## Screening crystals of space group I4/mmm by maximum zone-centre phonon frequency without LO shift

The task: find, among 10 crystals of space group I4/mmm, a crystal whose maximum zone-centre phonon frequency without LO shift equals 588.63 cm⁻¹ to within 20.00 cm⁻¹. HSE06 calculations in the unnamed code handle one candidate at a time.

Each candidate comes with a known mean atomic mass, listed below.

| candidate | mean atomic mass (u) |
|---|---|
| InCuAg2 | 99 |
| Zr3C2N | 52 |
| Nb2Ru | 96 |
| NbGe2 | 79 |
| Zr3Sn | 98 |
| Ti3C2N | 30 |
| V2In | 72 |
| Bi2SeO2 | 106 |
| AlCu5Hg2 | 93 |
| InNiSn | 97 |

Earlier results for crystals of space group I4/mmm show that those with a higher mean atomic mass mostly have a lower maximum zone-centre phonon frequency without LO shift. We use this to guide the choice. The search begins with InCuAg2 and obtains 158.21 cm⁻¹. We need a lower mean atomic mass and take Ti3C2N, with 30 u. It returns 693.07 cm⁻¹. A straight line through the last two results places the target at a mean atomic mass of about 43 u. Among the remaining candidates, Zr3C2N comes nearest, with 52 u, and gives 616.52 cm⁻¹. We need a higher mean atomic mass and take V2In, with 72 u. It returns 327.86 cm⁻¹. To meet the target of 588.63 cm⁻¹, the wanted crystal should have a mean atomic mass between 52 u and 72 u, as the rule and the results so far indicate. No candidate that remains untried lies there. The search ends with Zr3C2N nearest, at 616.52 cm⁻¹.